**Search over pressure for a target mean nearest-neighbour distance of MgAu (CsCl type)**

The question addressed is at which pressure the mean nearest-neighbour distance of MgAu (CsCl type) reaches 2.782 Å, within 0.006 Å. This is answered by PBEsol calculations in GPAW. Runs are possible at 0, 5, 10 and 15 GPa and at no other settings.

A first run was made at 10 GPa, giving 2.743 Å. It is known that pressure usually brings the atoms closer together. As the current value is too low, 5 GPa is chosen for the next run, and a value of 2.779 Å is obtained. This agrees with the target of 2.782 Å within the tolerance. The search is therefore completed, after two runs.